Our candidates are 17 crystals of space group Imm2. The goal is a formation energy of -0.5823 eV/atom, within 0.1000 eV/atom. Each calculation uses r2SCAN in the unnamed code and covers one crystal. From earlier calculations, each candidate has a known mean nearest-neighbour distance. The table collects them.

| candidate | mean nearest-neighbour distance (Å) |
|---|---|
| Mg2CdWSe6 | 2.465 |
| Zn4BeTe2Se3 | 2.467 |
| SrHfGa2O6 | 1.999 |
| WMoC2 | 2.196 |
| TiTaNbC3 | 2.195 |
| Ga2InSbAs2 | 2.522 |
| AlInBAs3 | 2.344 |
| Hg3Te2Se | 2.737 |
| SiGe5Pb4 | 2.617 |
| Al3Sb2P | 2.480 |
| In5Sb2As3 | 2.680 |
| Y3AlInN5 | 2.286 |
| HfNb3O8 | 2.007 |
| Nb2V2CN3 | 2.115 |
| PtRu3 | 2.651 |
| In3SbAsP | 2.651 |
| Al2Ga2InP5 | 2.389 |

Among crystals of space group Imm2, a larger mean nearest-neighbour distance mostly goes with a higher formation energy, according to earlier results. That helps us pick the next candidate. First candidate: SiGe5Pb4. Its formation energy is 0.2358 eV/atom. This is too high, so we go to a crystal with a smaller mean nearest-neighbour distance. That is Al2Ga2InP5, with 2.389 Å. Its result is -0.5690 eV/atom. That is close enough to -0.5823 eV/atom. This crystal is the one we wanted.